# Searching among crystals that contain titanium for a set value of minimum direct gap

The question is which of 9 crystals that contain titanium has a minimum direct gap of 0.5 eV, within 0.1 eV. The minimum direct gap is calculated one candidate at a time with HSE06 in VASP 6.6.1. Structural relaxation was done separately, using r2SCAN+rVV10. For every candidate, the mean atomic mass is known in advance. It is listed below.

\begin{tabular}{lr}
\hline
candidate & mean atomic mass (u) \\
\hline
Zr2TiSe4S2 (P-3m1) & 67.8 \\
TiS2 (P6\_3mc) & 37.3 \\
TiGeO3 (R-3) & 33.7 \\
Hf2TiSe4S2 (P-3m1) & 87.2 \\
Hf2TiS6 (P-31m) & 66.4 \\
HfTi2GeO8 (Pmm2) & 39.6 \\
Ti2TeSe3 (P3m1) & 76.7 \\
TiPt2S6 (P-31m) & 70.0 \\
TiSn2S6 (P-31m) & 53.1 \\
\hline
\end{tabular}

Earlier results indicate a rule for crystals that contain titanium. Those with a higher mean atomic mass mostly show a smaller minimum direct gap. The search relies on this rule.

The first candidate is Ti2TeSe3. Its minimum direct gap comes out as 0.8 eV. The result exceeds the target. So we choose Hf2TiSe4S2, whose mean atomic mass is higher at 87.2 u. Its result is 0.5 eV. This crystal fulfils the target of 0.5 eV. The search is complete.